### Films that contain tungsten: screening by surface energy

Target surface energy: 2.41 J/m², within 0.08 J/m². Candidates: 10 films that contain tungsten. Calculated one by one, PBEsol, Quantum ESPRESSO. The table lists the mean nearest-neighbour distance for each candidate. These values come from earlier calculations.

| candidate | crystal structure | film | mean nearest-neighbour distance (Å) |
|---|---|---|---|
| TaW2C3(11-20) | P-6m2 | 8.8 Å | 2.12 |
| TiW3(010) | Cmmm | 6.7 Å | 2.69 |
| WMoN(11-20) | R3m | 5.7 Å | 2.01 |
| WN(11-20) | wurtzite | 5.8 Å | 1.95 |
| W3Mo2(110) | C2/m | 12.6 Å | 2.63 |
| TaWO4(010) | Cmmm | 10.6 Å | 1.97 |
| NbWO4(010) | Cmmm | 3.5 Å | 1.96 |
| TiWSi2(100) | Imm2 | 7.7 Å | 2.51 |
| WMoO4(100) | Cmmm | 10.5 Å | 1.94 |
| HfCoW(110) | Fmmm | 4.3 Å | 2.42 |

For films that contain tungsten, a larger mean nearest-neighbour distance mostly goes with a higher surface energy. That is from earlier results. We use it to pick the next candidate.

Run 1 is TiW3(010). Its surface energy comes out at 3.27 J/m². The value is too high. With a smaller mean nearest-neighbour distance of 2.51 Å, TiWSi2(100) is next and gives 2.40 J/m². So this crystal meets the target of 2.41 J/m². Search finished after two runs.